The search concerns GaPSe4 (I-4) and asks which biaxial strain in the (001) plane brings its effective hole mass to 0.65 mₑ, within 0.01 mₑ. The answer is obtained from PBE calculations in VASP. Calculations are available only at -3.6, -2.4, -1.2 and 0 %.

A first calculation at 0 % yields 0.75 mₑ. A value that is too high at the very edge of the range leaves only one direction open. Accordingly, −1.2 % is tried next, with a result of 0.71 mₑ. The change was in the right direction, though insufficient. Continuing further, a run at −2.4 % gives 0.67 mₑ. The target has not yet been reached, although the last step went the right way. The next calculation is carried out beyond the previous setting, at −3.6 %, giving 0.65 mₑ. This satisfies the tolerance. The search therefore ends, having required four runs in total.